This section seeks the share of Co replaced by Ni that brings the density of states near the Fermi level of MnCo2Ge (Heusler) to 0.413 states/eV per atom, within 0.007 states/eV per atom. The calculations are done with PBE in GPAW 26.7.0. Within this work, runs are possible at 0, 6.25, 12.5 and 25 % and at no other settings.

A first run is made at 12.5 % and gives 0.450 states/eV per atom.

One run does not reveal in which direction a lower value lies, so a second run is made at 6.25 %. The result is 0.417 states/eV per atom.

With this value inside the tolerance, the search is complete after two runs.